At which biaxial strain in the (100) plane does the volume per atom of K2ZrWO6 (P4/mmm) reach 12.980 Å³, within 0.030 Å³? Calculations with PET-MAD-S 1.6 in UPET answer this. Calculations can be done at -2.4, -1.6, -0.8 and 0 % and at no other setting.

The first run, at 0 %, gives 13.343 Å³. It is known that stretching a crystal usually gives it more volume. With the current value too high, the search continues at -1.6 %, which yields 13.001 Å³. This is within the tolerance, and the search ends.